### Finding a wanted mean nearest-neighbour distance among crystals that contain scandium

The task is to identify, from 14 crystals that contain scandium, a crystal whose mean nearest-neighbour distance equals 2.682 Å within 0.030 Å. I proceed candidate by candidate, calculating the mean nearest-neighbour distance with MACE-MPA-0+D3(BJ) in MACE 0.3.16.

The candidates and their known mean atomic masses are as follows.

```
candidate,structure,mean atomic mass (u)
LaSc3O6,Imm2,37.0
Sc3Zn2GaO8,R-3m,33.1
LaScTa2O8,C2,56.1
YSc2N3,P-3m1,36.8
ScBiTeSe2,R3m,107.9
KScSn2O6,P4/mmm,41.7
LiScO2,I4_1/amd,21.0
Sc4Te3Se3,P2/m,80.0
YScAl2N4,P4mm,30.5
KScTi2O6,I-42m,27.6
Y2Sc3InN6,Cm,42.6
ScGaO3,P6_3/mmc,32.5
ScInN2,P4/mmm,46.9
ScGaIn2O6,R3,44.0
```

To choose among the candidates, I rely on a trend seen in earlier results for crystals that contain scandium: where the mean atomic mass is higher, the mean nearest-neighbour distance is mostly larger as well.

For ScGaO3, the first candidate, I obtain 1.978 Å.

The result is below the target. Moving to a higher mean atomic mass, I took Sc4Te3Se3, at 80.0 u, which gives 2.701 Å.

This is the crystal I was looking for, so the search ends here, after two runs.